The task is to find the pressure at which SrF2 (fluorite) has a density of 5.050 g/cm³, within 0.040 g/cm³, using PBEsol in Quantum ESPRESSO 7.5. Calculations are available only at 0, 5, 10, 15 and 20 GPa.

The first run, at 10 GPa, gives 4.879 g/cm³. 15 GPa comes next and gives 5.074 g/cm³. It was chosen because the value so far is too low and pressure raises the density. This is within the tolerance, so the search ends after two runs.